We look for a crystal among 10 crystals that contain mercury with an effective hole mass of 0.31 mₑ. A result within 0.01 mₑ counts. Each candidate is calculated on its own with PBEsol in VASP.

The following table gives the band gap of every candidate, taken from earlier calculations.

| candidate | band gap (eV) |
|---|---|
| CaZnHgTe3 (P3m1) | 0.404 |
| Sc2Hg3Sb4 (P-43m) | 0.322 |
| Zn2HgS3 (R3m) | 0.669 |
| ZnHgPI (Pmm2) | 1.156 |
| MgCd4HgSeS5 (Cm) | 0.933 |
| Cd5HgSeS5 (P3m1) | 0.408 |
| Zn5HgS6 (Pm) | 1.279 |
| Be7HgTe2S6 (P3m1) | 0.683 |
| Na2HgI4 (P-42m) | 1.939 |
| Zn3HgSe2S2 (Amm2) | 0.711 |

For crystals that contain mercury, earlier results show that the band gap and the effective hole mass mostly rise together. So a larger band gap points to a larger effective hole mass. I chose candidates with this in mind.

The search begins with Sc2Hg3Sb4. Its effective hole mass is 0.11 mₑ. This is too low. So we pick a crystal with a larger band gap: Zn3HgSe2S2, with 0.711 eV. It gives 0.18 mₑ. We draw a straight line through the last two results. It meets the target at a band gap of about 1.433 eV. The nearest remaining crystal is Zn5HgS6 (1.279 eV). Its result is 0.36 mₑ. A linear estimate from the last two results gives a band gap of about 1.121 eV. ZnHgPI is the closest of the remaining candidates, with 1.156 eV. It gives 0.38 mₑ. For ZnHgPI, the result went the wrong way. The rule of thumb does not hold here. The band gap alone does not decide the result. The search goes on. Since the result is too high, we look for a smaller band gap. MgCd4HgSeS5 has 0.933 eV. Its result is 0.31 mₑ. This result is within the tolerance, so the search is over. This is the crystal we wanted.